# Screening crystals of space group P1 by band gap

We set out to find which of 11 crystals of space group P1 has a band gap of 4.17 eV, within 0.20 eV, calculating the band gap with r2SCAN in VASP 6.6.1 for one candidate at a time. The following table lists the candidates together with their mean atomic mass, known in advance.

| candidate | mean atomic mass (u) |
|---|---|
| Al2InN3 | 35.13 |
| Si | 28.09 |
| SiGe | 50.36 |
| PbSe2 | 121.71 |
| Ag5Sn2Sb3 | 114.20 |
| Mg7ZnS8 | 30.75 |
| HfSi7O16 | 26.29 |
| LaAgS2 | 77.72 |
| Cs4Mg3P4O16 | 36.46 |
| ScAl3N4 | 22.74 |
| Ga2AsP | 61.34 |

The selection was guided by the trend seen earlier for crystals of space group P1, in which a higher mean atomic mass mostly comes with a smaller band gap.

The first candidate was Ag5Sn2Sb3, whose band gap came out as 0.00 eV. The result was too low. We therefore chose a candidate with a lower mean atomic mass, SiGe with 50.36 u, and obtained 0.00 eV. That was lower than wanted, so the search continued with ScAl3N4, which has a lower mean atomic mass at 22.74 u. Its result was 3.97 eV. The target of 4.17 eV is therefore met by ScAl3N4, with a value of 3.97 eV, and three runs were needed to find it.